**Going through crystals that contain boron for one with the wanted formation energy**

Which of these 11 crystals that contain boron has a formation energy of 0.236 eV/atom, give or take 0.040 eV/atom? We work through them one by one with PBE+D3(BJ) runs in Quantum ESPRESSO. The mean atomic mass of each candidate is already known:

| candidate | mean atomic mass (u) |
|---|---|
| B2PN (P3m1) | 16.7 |
| InBSbN (Cm) | 65.3 |
| InBBiN (Cm) | 87.2 |
| AlB3N4 (Pmm2) | 14.4 |
| AlB5Sb6 (Amm2) | 67.6 |
| GaB5Sb3N3 (C2) | 44.3 |
| B6PN5 (P-6m2) | 13.8 |
| AlGaBAs3 (P6_3mc) | 55.4 |
| AlB5Sb3N3 (C2) | 40.7 |
| GaB5Sb2N4 (Amm2) | 35.3 |
| AlB5As3N3 (C2) | 29.0 |

For crystals that contain boron, past results show mean atomic mass and formation energy mostly rising together: a higher mean atomic mass, a higher formation energy. That steers the search.

First candidate: AlB5Sb3N3, with a formation energy of 0.175 eV/atom. Below target. Next is GaB5Sb3N3, with a higher mean atomic mass (44.3 u). Result: 0.198 eV/atom. This one fits 0.236 eV/atom within the tolerance, so the search ends here after two runs.